Which of 11 crystals that contain molybdenum comes to an effective hole mass of 0.805 mₑ, give or take 0.060 mₑ? To find out, r2SCAN+rVV10 calculations in the unnamed plane-wave code are run for one candidate at a time.

The following table gives, for each candidate, the band gap obtained in earlier calculations.

\begin{tabular}{lrr}
\hline
candidate & structure & band gap (eV) \\
\hline
W3MoO8 & P-6m2 & 0.41 \\
Mo3Te5Se & R3 & 0.45 \\
WMo3Se8 & P-6m2 & 0.98 \\
LiMoBiO6 & Imma & 1.86 \\
Hf2WMoO10 & Cm & 1.02 \\
MoTe2 & P6\_3/mmc & 0.87 \\
W2MoO6 & P3m1 & 0.41 \\
ZnMoN2 & P6\_3/mmc & 0.50 \\
WMoS4 & Pmma & 0.99 \\
WMoTe4 & Cm & 0.99 \\
SrMgMoPbO6 & I-4 & 2.37 \\
\hline
\end{tabular}

Earlier results for crystals that contain molybdenum show that those with a larger band gap mostly have a larger effective hole mass, and this guides the choice of candidates.

Starting with WMoTe4, the calculation gives 1.366 mₑ.

To bring the result down, a crystal with a smaller band gap is needed, and ZnMoN2, with a band gap of 0.50 eV, gives 0.800 mₑ.

This result lies within the tolerance, and the crystal is the one sought.